For Al2Cu2TeS3 (C2), the biaxial strain in the (100) plane is varied until the mean nearest-neighbour distance equals 2.3164 Å within 0.0005 Å. Each run is a PBEsol calculation in the unnamed code. The set of permitted settings is 0, +0.75, +1.5 and +2.25 %. Runs outside this set are not possible.

At 0 %, the first result is 2.3126 Å. Status: too low. Because stretching a crystal usually moves its atoms apart, the search moves to +0.75 %, which yields 2.3165 Å. The result meets the target of 2.3164 Å within tolerance. The search ends after two runs.